Longitudinal speed of sound among crystals that contain aluminium

The task is to find a crystal with a longitudinal speed of sound of 8.44 km/s, within 0.09 km/s, among 11 crystals that contain aluminium. The longitudinal speed of sound of each candidate is computed separately with MACE-MPA-0 in MACE 0.3.16.

The table lists the known mean atomic mass of every candidate.

```
candidate     structure  mean atomic mass (u)
Mn6AlGaC2         Fm-3m                 45.04
Al4Ga3As3P4         R3m                 47.55
Al3P2N             Imm2                 26.15
Al3CuP2S2         P-4m2                 33.82
Al3InSbAs3          R3m                 67.79
Al8Bi3Sb3P2        P3m1                 79.38
Al3In2As4P           Cm                 64.12
AlGa2As3          I-4m2                 65.20
Al2Co2Cu           P3m1                 47.08
Hf3Ta3Al2C4        P3m1                 98.36
CsRbAl2As2O7       Imm2                 41.09
```

For crystals that contain aluminium, earlier results indicate that the longitudinal speed of sound is mostly lower where the mean atomic mass is higher. The choice of candidates follows this trend.

Start with Al3In2As4P. The result is 5.06 km/s.

This is too low, so a crystal with a lower mean atomic mass is tried next: Al3P2N, whose mean atomic mass is 26.15 u. It gives 8.50 km/s.

This crystal is the one sought, and the search ends.